The task: find the share of Se replaced by S at which PbSe (rock salt) has a density of 8.22 g/cm³, within 0.03 g/cm³. We use PET-OMAD-S in UPET 0.3.1 for each run. Pick from 0, 25, 50, 75 and 100 %. Those are the only settings we can run.

The first try is at 75 %, and it gives 7.88 g/cm³. That is too low. One run does not tell us which way to go, so we try a second setting, 50 %. It gives 8.05 g/cm³. The linear estimate from the last two runs is about 25 %. The nearest setting is 25 %. There we get 8.20 g/cm³. The search ends here, after three runs, since this result meets the target within the tolerance.